**Screening films with (010) faces that contain selenium for a target ionisation energy**

We have 11 films with (010) faces that contain selenium and want one with an ionisation energy of 6.19 eV, allowing 0.06 eV. Calculations with PBEsol in GPAW are made for one candidate at a time.

Below is the band gap of each candidate, taken from earlier calculations.

| candidate | crystal structure | film | band gap (eV) |
|---|---|---|---|
| MgCdSe2(010) | Pmn2_1 | 8.5 Å | 2.1 |
| CsGaSe3(010) | P2_1/c | 19.2 Å | 1.8 |
| Pb5SeS4(010) | Immm | 8.9 Å | 0.8 |
| MgCd2HgSe4(010) | Cm | 6.4 Å | 1.5 |
| Sc2Sb2Te5Se(010) | Cm | 4.0 Å | 0.9 |
| Bi2Se3(010) | Pnma | 4.1 Å | 1.1 |
| Pb2TeSe(010) | Pmc2_1 | 15.0 Å | 0.2 |
| Cd3Te2Se(010) | Imm2 | 6.7 Å | 1.5 |
| Mg2SeS(010) | Pmmn | 21.3 Å | 1.9 |
| Pb6Te3Se2S(010) | C2/m | 13.2 Å | 0.7 |
| ZnCd3Se4(010) | Cm | 6.3 Å | 1.8 |

Among films with (010) faces that contain selenium, a larger band gap has mostly gone together with a higher ionisation energy in earlier results, and this guides our choice.

First we calculate Pb6Te3Se2S(010) and find 4.71 eV. This is too low, so we turn to a crystal with a larger band gap: Mg2SeS(010), whose band gap is 1.9 eV. It gives 4.99 eV. The value lies below the target. Moving to a larger band gap, we calculate MgCdSe2(010), whose band gap is 2.1 eV, and get 6.16 eV. That is close enough to the target of 6.19 eV, so this crystal is our answer.